Selecting from crystals of three elements by elastic constant C13

Which of 11 crystals of three elements has an elastic constant C13 of 46.68 GPa, within 3.00 GPa? The elastic constant C13 is calculated for one candidate at a time with PW91 in SIESTA.

For each candidate, the volume per atom has already been calculated. These values are as follows.

| candidate | structure | volume per atom (Å³) |
|---|---|---|
| GaH2F | P4/mmm | 12.006 |
| Al3As2N | I-4m2 | 18.466 |
| MgGeN2 | R3m | 12.596 |
| KBaI3 | P4/mbm | 55.486 |
| LuIn2Ge | P4/mmm | 22.935 |
| Ge2SnC | P-6m2 | 20.584 |
| Mg2CdSb2 | P-3m1 | 27.743 |
| ScAlO3 | R3c | 10.049 |
| KMgP | P4/nmm | 25.517 |
| ScInO3 | R3c | 12.675 |
| NaTiO3 | P4mm | 13.517 |

Earlier results for crystals of three elements show that those with a larger volume per atom mostly have a lower elastic constant C13. This relation guides the choice of the next candidate.

The first candidate is ScInO3, with an elastic constant C13 of 104.49 GPa. The last value being too high, Mg2CdSb2 follows, with a larger volume per atom of 27.743 Å³. It returns 26.18 GPa. The straight line through the two most recent results reaches the target near a volume per atom of 23.798 Å³. LuIn2Ge, with 22.935 Å³, is the closest candidate left. Its result is 47.00 GPa. With this result inside the tolerance, the crystal is identified and the search stops.